Calculations with PBEsol in VASP are used to find the pressure at which Mn3PtN (R-3m) has a volume per atom of 10.596 Å³. A deviation of up to 0.050 Å³ is accepted. Only 0, 4, 8 and 16 GPa are possible as settings for the runs.

The first setting is 0 GPa, and it gives 11.002 Å³. The current result is too high, and pressure lowers the volume per atom. The search therefore continues with 8 GPa, which gives 10.390 Å³.

Drawing a straight line through the last two results puts the target near 5.3 GPa. The next run is at 4 GPa, the nearest setting available, and gives 10.603 Å³. That meets the target within the tolerance, so the search finishes with three runs.